Problem: find the strain along [11-20] under uniaxial stress at which the volume per atom of TiTaW2 (P-3m1) reaches 16.665 Å³ within 0.010 Å³. The volume per atom is calculated with EAM in LAMMPS 22 Jul 2025. The set of permitted settings is restricted to -1, 0, +1 and +2 %.

A first calculation at +1 % returns 16.802 Å³. Present result: too high. Relevant relation: stretching a crystal usually gives it more volume. Next setting: 0 %. Result at 0 %: 16.730 Å³. Assuming a straight line through the last two results, the target lies near -0.9 %. The run is made at the closest available setting, -1 %, and gives 16.662 Å³. The tolerance is met, and no further runs are needed. The search took three runs.

All runs described above are listed below in the order in which they were made.

\begin{tabular}{lr}
\hline
strain (\%) & volume per atom (Å³) \\
\hline
1 & 16.802 \\
0 & 16.730 \\
-1 & 16.662 \\
\hline
\end{tabular}